Matching a desired band gap within a set of crystals of space group P-4m2

Among 12 crystals of space group P-4m2, I looked for one with a band gap of 1.4 eV within 0.1 eV, calculating the band gap with HSE06@PBE in GPAW for one candidate at a time. All calculations start from structures that I relaxed previously with PBE.

The following table lists the mean atomic mass, already known for every candidate.

```
candidate    mean atomic mass (u)
ZrHf3S8                     73.60
Mg3CdO4                     31.17
Li2Zn2AsP                   41.76
ZrHf3O8                     62.89
Mg2TeS                      52.07
GaAlN2                      31.18
Al4BiSb3                    85.27
Si14GeSn                    36.53
NbAlO4                      30.65
ZrHf3Se8                   104.87
ZrHfSe4                     97.60
Sr3CaHg2Sn2                117.69
```

For crystals of space group P-4m2, previous results indicate that the band gap is mostly smaller when the mean atomic mass is higher. This guided my selection.

1. The first candidate was GaAlN2, for which I obtained a band gap of 3.9 eV.
2. With the result too high, I selected ZrHf3S8, which has a higher mean atomic mass of 73.60 u. It yielded 1.7 eV.
3. A straight line through the last two results puts the target at a mean atomic mass of about 79.38 u. Of the remaining candidates, Al4BiSb3 comes closest, at 85.27 u, and it gave 1.4 eV.

I find that Al4BiSb3 satisfies the target with 1.4 eV, reached after three runs in total.